Finding the biaxial strain in the (010) plane that gives NbWMo2Se8 (Imm2) the wanted volume per atom

We want to find the biaxial strain in the (010) plane at which NbWMo2Se8 (Imm2) has a volume per atom of 20.05 Å³, give or take 0.05 Å³. To find it, we run PBE+D3(BJ) in VASP 6.6.1. The set of possible runs is limited to -1.5, -0.75, 0, +0.75 and +1.5 %.

Our first setting is +1.5 %, and it gives 20.52 Å³. The current value is too high. It is known that stretching a crystal usually gives it more volume. Following that, the next setting is 0 %, with a result of 20.04 Å³. This is close enough to the target of 20.05 Å³, and we can stop. For exactly 20.05 Å³, interpolation between the runs gives a setting of about +0.031 %.